For SrSnO3 (cubic perovskite), the pressure is to be found at which the volume per atom comes to 12.737 Å³, with a tolerance of 0.040 Å³. The runs are done with rigid-ion Morse in LAMMPS. No settings other than 0, 2.5, 5 and 10 GPa are accessible for the runs.

The search is started at 0 GPa, where 13.463 Å³ results.

Because pressure lowers the volume per atom, a value that is too high indicates on which side the next setting should lie. The setting 2.5 GPa was taken and yielded 13.256 Å³.

Linear estimation from the last two runs points to about 8.8 GPa, so 10 GPa is used as the nearest setting. This yields 12.726 Å³.

Since the tolerance is satisfied, the search stops at this point, after three runs.